Among 11 crystals that contain iron, we look for a c-axis Drude plasma energy of 5.699 eV within 0.040 eV, computing each candidate with PBEsol in Quantum ESPRESSO 7.5.

We take the volume per atom of each candidate from earlier calculations and collect it in the table below.

```
candidate          volume per atom (Å³)
FeCo (WC type)                    9.815
YFe2Si2 (I4/mmm)                 14.464
FePd (R-3m)                      13.330
FeNi (R-3m)                      10.767
Fe2NiPt (I4/mmm)                 12.129
FePd (WC type)                   13.275
FeCo (R-3m)                      10.854
FeNi (WC type)                   10.742
FeNi (P4/mmm)                    10.770
Fe2CoNi (I4/mmm)                 10.807
ZrFe2Si2 (I4/mmm)                13.400
```

Among crystals that contain iron, a larger volume per atom has mostly gone together with a lower c-axis Drude plasma energy in earlier results, and the search makes use of this.

The search opens with FePd (R-3m). Its c-axis Drude plasma energy is 5.611 eV. To raise the result, we pick FePd (WC type), whose volume per atom is smaller at 13.275 Å³. The calculation gives 5.093 eV. The rule of thumb fails for FePd (WC type), so more than the volume per atom matters here. We go on with the search. To raise the result, we pick FeCo (R-3m), whose volume per atom is smaller at 10.854 Å³. The calculation gives 5.700 eV. This crystal matches the target of 5.699 eV, and the search stops after three runs.